## Search over pressure for a target band gap of LaScO3 (P3m1)

At which pressure does the band gap of LaScO3 (P3m1) come to 3.645 eV, within 0.008 eV? I used PBEsol calculations in GPAW to find out. My runs can be set up at 0, 4, 8 and 16 GPa and nowhere else.

My first run was at 0 GPa, and the result is 3.533 eV. At the extreme setting used first, the result was too low. I therefore turned to the remaining side and ran 4 GPa, which gives 3.596 eV. The linear estimate from the last two runs is about 7.1 GPa. I used 8 GPa, the nearest setting available, and it gives 3.642 eV. I accepted this value, since it lies within the tolerance, and made no further runs.

All runs are collected in the following table in the order in which they were carried out.

| pressure (GPa) | band gap (eV) |
|---|---|
| 0 | 3.533 |
| 4 | 3.596 |
| 8 | 3.642 |